## Finding the right pressure for a chosen lattice parameter a in CuSn (NiAs type)

At which pressure does the lattice parameter a of CuSn (NiAs type) reach 4.1950 Å, within 0.0050 Å? Calculations with SevenNet-l3i5 in SevenNet can answer this. Runs were possible at a fixed set of settings only. These were 0, 2, 4 and 6 GPa.

We start at 4 GPa. The result is 4.1275 Å. The current value is too low. Here the physics helps, since pressure usually shortens the lattice parameters. The next setting is therefore 0 GPa. It gives 4.1970 Å. That is within the tolerance, and the search ends.